This section looks for a crystal among 15 crystals of space group C2/m whose formation energy is -0.975 eV/atom, within 0.100 eV/atom. Candidates are calculated one after another with PBEsol in Quantum ESPRESSO 7.5. The following table lists the known mean atomic mass of each candidate.

| candidate | mean atomic mass (u) |
|---|---|
| La2Nb2O9 | 46.74 |
| NbGaO4 | 37.77 |
| Na5ReO6 | 33.10 |
| ZrHf4O10 | 64.34 |
| MgVS2 | 34.84 |
| NaLiCO3 | 14.99 |
| Ta3NbC4 | 85.47 |
| Sr2HfRuO6 | 55.08 |
| W2Mo3 | 131.11 |
| Co7Rh | 64.43 |
| Li2CdSiO4 | 27.30 |
| Sc5Al2N7 | 26.91 |
| Zr2Ta3C5 | 78.54 |
| Sc2Ti2Se7 | 67.13 |
| Ta2CoO6 | 57.43 |

Earlier results for crystals of space group C2/m show that those with a higher mean atomic mass mostly have a higher formation energy. This guides the choice of candidates.

The search begins with Sr2HfRuO6, which gives -2.676 eV/atom.

Since the value is below the target, a candidate with a higher mean atomic mass is chosen: Ta3NbC4, at 85.47 u. Its result is -0.675 eV/atom.

Following a straight line through the previous two results, a mean atomic mass of about 80.91 u should hit the target. The candidate nearest to that is Zr2Ta3C5 (78.54 u), giving -0.812 eV/atom.

The result exceeds the target. Moving to a lower mean atomic mass, the next candidate is Sc2Ti2Se7 (67.13 u), which gives -1.179 eV/atom.

After four runs, the search ends without a match. Judging from the computed results and the search rule, the mean atomic mass of the wanted crystal is expected to lie between 67.13 u and 78.54 u. No remaining candidate has a mean atomic mass in that interval. The closest result was that of Zr2Ta3C5, with -0.812 eV/atom.